## The band gap across crystals of space group P-1 and the search for a match

The question here is which of 10 crystals of space group P-1 has a band gap of 0.531 eV to within 0.030 eV. We calculate the band gap candidate by candidate with rev-vdW-DF2, using VASP.

Each candidate's formation energy is already available from earlier calculations, and we list these values here.

| candidate | formation energy (eV/atom) |
|---|---|
| Sb2Te2Se | -0.17 |
| In2Ge4O11 | -1.59 |
| Bi4Sb2Te3Se4S2 | -0.28 |
| CuSiH12N2O6 | -1.00 |
| CuGeH12N2O6 | -0.88 |
| Sb6Te3Se4S2 | -0.20 |
| CuPbH12N2O6 | -0.76 |
| P3H5O10 | -1.69 |
| CuSnH12N2O6 | -0.87 |
| Sn5PbO8 | -1.44 |

Earlier results for crystals of space group P-1 show that those with a higher formation energy mostly have a smaller band gap, and we use this to guide the choice among them.

The first candidate is CuPbH12N2O6, with a band gap of 0.634 eV.

The result exceeds the target, which points to a higher formation energy. We therefore take Bi4Sb2Te3Se4S2 (-0.28 eV/atom) and obtain 0.551 eV.

That result lies within the tolerance, which makes this crystal the one sought. The search took two runs in total.